Problem: find the strain along [001] under uniaxial stress for which the calculated uniaxial stress of YAl2GaN4 (P-42m) lies within 0.100 GPa of -0.504 GPa. Method: PET-OMAD-S, in UPET 0.3.1. Only the following settings are available for runs: -1, -0.5, +0.5 and +1 %.

The run at -1 % comes first and gives -0.973 GPa. Our current result is too low. We know that more stretching needs more tensile stress, and this tells us to move to -0.5 %. There the value is -0.529 GPa. The value falls within the tolerance, so no further runs are needed. In all, the search took two runs.